The aim was to find the share of Se replaced by S at which the Debye temperature of PbSe (rock salt) reached 221.9 K within 1.0 K. This was determined from PBEsol calculations in VASP 6.6.1. The grid of settings comprised 0, 25, 50, 75 and 100 % only.

The initial setting was 0 %, giving 203.7 K. The starting run was made at the end of the available range, and its value was too low. Only settings on one side were left, and 50 % was tried next. It gave 215.3 K. A linear estimate from the last two runs placed the target near 78 %, so the next run was made at 75 %, the closest available setting. It gave 222.0 K. This was within the tolerance, and the search ended.

The following table summarizes every run carried out for this section, in chronological order.

| share replaced (%) | elastic Debye temperature (K) |
|---|---|
| 0 | 203.7 |
| 50 | 215.3 |
| 75 | 222.0 |